A wanted volume per atom for YNb6Sn6 (P6/mmm) by adjusting the share of Nb replaced by V

The question is which share of Nb replaced by V gives YNb6Sn6 (P6/mmm) a volume per atom of 20.77 Å³, with a tolerance of 0.10 Å³. PET-OMAD-S calculations in UPET settle it. The available settings are 0, 16.7, 66.7, 83.3 and 100 %. No other setting can be run.

A first run at 66.7 % yields 18.97 Å³. Since the result is too low and a single run says nothing about direction, 0 % is tried next. The result is 20.80 Å³. That result is within the tolerance, and the search stops after two runs.